Adjusting the pressure to reach a target mean nearest-neighbour distance in MgGeO3 (R-3)

I looked for the pressure at which MgGeO3 (R-3) has a mean nearest-neighbour distance of 1.9029 Å, allowing 0.0020 Å either way, using PBEsol in VASP 6.6.1. Runs are possible only at the following settings: 0, 4, 8 and 12 GPa.

I began at 8 GPa, which gave 1.8795 Å. It is known that pressure usually brings the atoms closer together. As the value was too low, the next run used 0 GPa, and the result was 1.9022 Å. As this is within the tolerance, no further runs were needed. The search took two runs in total.